# Finding a target Debye temperature among crystals that contain nitrogen

I look among 11 crystals that contain nitrogen for one with a Debye temperature of 694.43 K, within 10.00 K. Each candidate is calculated separately with r2SCAN in the unnamed code.

From earlier calculations I already know the volume per atom of every candidate:

<table>
<tr><th>candidate</th><th>volume per atom (Å³)</th></tr>
<tr><td>Zr2NbCN2 (P3m1)</td><td>11.86</td></tr>
<tr><td>GaIn5N6 (P31m)</td><td>14.80</td></tr>
<tr><td>ScZrN2 (Pmmn)</td><td>11.70</td></tr>
<tr><td>Hf2TiC2N (P-3m1)</td><td>11.48</td></tr>
<tr><td>Ca6AuSiN2 (Fm-3m)</td><td>22.08</td></tr>
<tr><td>TaNbCN (Pmm2)</td><td>11.14</td></tr>
<tr><td>Al5Ga3As4N4 (Cm)</td><td>16.63</td></tr>
<tr><td>Zr2TaNbN4 (P-6m2)</td><td>11.26</td></tr>
<tr><td>ZrHf2C2N (P-3m1)</td><td>12.42</td></tr>
<tr><td>TaNb3N4 (P-6m2)</td><td>10.64</td></tr>
<tr><td>Sr6AlGaN6 (P-6)</td><td>19.18</td></tr>
</table>

Earlier results for crystals that contain nitrogen show that those with a larger volume per atom mostly have a lower Debye temperature. I use this to choose the next candidate.

1. I start with ZrHf2C2N. The calculation gives 597.34 K.
2. Too low. The next candidate should have a smaller volume per atom, so I pick TaNb3N4 (10.64 Å³), which gives 698.77 K.

It matches the target of 694.43 K within the tolerance, so this is the crystal I was looking for.